The ionisation energy of films that contain gallium and the search for a target value

Among 9 films that contain gallium, we looked for an ionisation energy of 4.97 eV, within 0.02 eV. The ionisation energy was computed with PBEsol in the unnamed code for one candidate at a time.

Earlier calculations provide the band gap for all candidates. The table lists them.

| candidate | crystal structure | film | band gap (eV) |
|---|---|---|---|
| AlGa4Bi5(100) | Imm2 | 9.0 Å | 0.16 |
| GaIn3As4(010) | Cm | 6.3 Å | 0.32 |
| AlGaO3(010) | Cc | 5.6 Å | 3.15 |
| GaCuSe2(110) | I-42d | 13.8 Å | 0.82 |
| GaInTe5(100) | I-4 | 7.9 Å | 1.18 |
| AlGa2InSb4(11-20) | R3m | 4.4 Å | 1.09 |
| GdGaO3(001) | C2/m | 17.3 Å | 1.71 |
| Ga2InB2Sb5(11-20) | R3m | 4.1 Å | 1.02 |
| Ga4SbAsP2(11-20) | R3m | 8.0 Å | 0.88 |

For films that contain gallium, earlier results show that the ionisation energy is mostly higher where the band gap is larger. The search made use of this.

1. The first calculation, for Ga2InB2Sb5(11-20), gives 5.03 eV.
2. To lower the result, we chose Ga4SbAsP2(11-20), whose band gap is smaller (0.88 eV). This gives 4.98 eV.

It is therefore the crystal we were looking for. The search took two runs.